Which of 13 films with (110) faces has an electron affinity of 2.0 eV, within 0.1 eV? To find out, the electron affinity is calculated for one candidate at a time with revPBE in GPAW 26.7.0. Before these calculations, the crystal structures had been relaxed with a different method, namely PBE. Before the search begins, it helps to recall the band gap of each candidate, which earlier calculations have already provided. These values are given in the following table.

| candidate | crystal structure | film | band gap (eV) |
|---|---|---|---|
| InAgS2(110) | I-42d | 8.4 Å | 1.2 |
| SrCO3(110) | Pnma | 11.2 Å | 3.5 |
| GaCuS2(110) | I-42d | 5.7 Å | 1.1 |
| CdTe(110) | zinc blende | 11.7 Å | 1.4 |
| PbTe(110) | rock salt | 11.6 Å | 0.4 |
| SiGeSn2(110) | C2/m | 6.1 Å, H-capped | 1.7 |
| CdSe(110) | zinc blende | 8.8 Å | 1.4 |
| SiO2(110) | C222_1 | 4.4 Å | 5.9 |
| GaSb(110) | zinc blende | 4.4 Å | 1.0 |
| AlCuTe2(110) | I-42d | 8.6 Å | 1.0 |
| CuBr(110) | zinc blende | 8.1 Å | 1.6 |
| CuInS2(110) | I-42d | 7.9 Å | 0.7 |
| TiPtSi(110) | half-Heusler | 10.4 Å | 0.2 |

Among films with (110) faces, a larger band gap has mostly gone together with a smaller electron affinity in earlier results, and the search uses this to decide which candidate to try.

The first candidate is PbTe(110), and its electron affinity comes out as 4.1 eV. That result is too high, so a crystal with a larger band gap comes next: SrCO3(110), whose band gap is 3.5 eV. It gives 2.0 eV. This is within the tolerance around the target of 2.0 eV, so the crystal sought has been found.